The density of ZnS (wurtzite) is to be brought to 4.907 g/cm³, within 0.050 g/cm³, by choosing the share of S replaced by Se. Calculations use PET-OMat-S in UPET 0.3.1. Only the settings 0, 16.7, 50, 83.3 and 100 % are available for calculation.

A first calculation at 100 % gives 5.068 g/cm³.

A value that is too high at the end of the range leaves only one direction open. This was the case for the first run. The next run used 83.3 %. The calculation gave 4.921 g/cm³.

This result matches the target of 4.907 g/cm³ within the tolerance. The search ends here, after two runs.